Calculations with PBE in GPAW are used to find a strain along [110] under uniaxial stress for ZrHfO4 (P-4m2). At that setting, the mean nearest-neighbour distance should equal 2.0798 Å within 0.0005 Å. The choice of setting is limited. A run can be made at 0, +1, +2 and +3 % only.

A first calculation at 0 % yields 2.0766 Å. The current value is too low. We recall that stretching a crystal usually moves its atoms apart. This points to +2 % as the next setting, and the calculation gives 2.0831 Å. A straight line through the last two runs reaches the target at about +1.0 %. The nearest available setting is +1 %. It gives 2.0800 Å. This lies within the tolerance of the target, so the search ends.

The table gives every run from the steps above. Rows follow the order of calculation.

```
strain (%)  mean nearest-neighbour distance (Å)
0                                        2.0766
2                                        2.0831
1                                        2.0800
```